**Finding the biaxial strain in the (0001) plane at which Ge2As2Te5 (P-3m1) reaches a target density**

To find the biaxial strain in the (0001) plane that gives Ge2As2Te5 (P-3m1) a density of 5.965 g/cm³ (within 0.010 g/cm³), I ran a series of rVV10 calculations in the unnamed plane-wave code. The set of settings is fixed at -1.2, 0, +1.2 and +2.4 %, and runs outside that set are not possible.

Starting at +1.2 %, the calculation gives 5.859 g/cm³.

Here it helps to recall that stretching a crystal usually lowers its density. The value is currently too low, so the next run uses 0 % and gives 5.927 g/cm³.

Fitting a straight line to the last two runs gives roughly −0.7 %. Taking the nearest available setting, −1.2 %, the result is 5.996 g/cm³.

Between the neighbouring settings −1.2 % and 0 % the result passes through 5.965 g/cm³, but neither run lands within tolerance, so no setting qualifies. The nearest is −1.2 %, giving 5.996 g/cm³. A linear estimate between the two places the target near −0.7 %.